PBEsol calculations in Quantum ESPRESSO are used to find the biaxial strain in the (0001) plane that gives MoN (P6_3mc) an in-plane stress of 6.38 GPa. A result within 0.90 GPa counts as a match. The choice of setting is limited to -1.5, -0.75, +0.75 and +1.5 %.

At +1.5 %, the first result is 9.14 GPa. So far the result is too high. Since more stretching needs more tensile stress, the search moves to -0.75 %. The value there is -5.03 GPa.

A linear estimate from the last two runs puts the target near +1.06 %. The run is made at +0.75 %, the closest available setting. The result is 4.75 GPa. +0.75 % and +1.5 % are neighbouring settings. The target of 6.38 GPa lies between their results. Neither result is within the tolerance. The closer one is +0.75 %, with 4.75 GPa. A straight line between the two results reaches 6.38 GPa at about +1.03 %.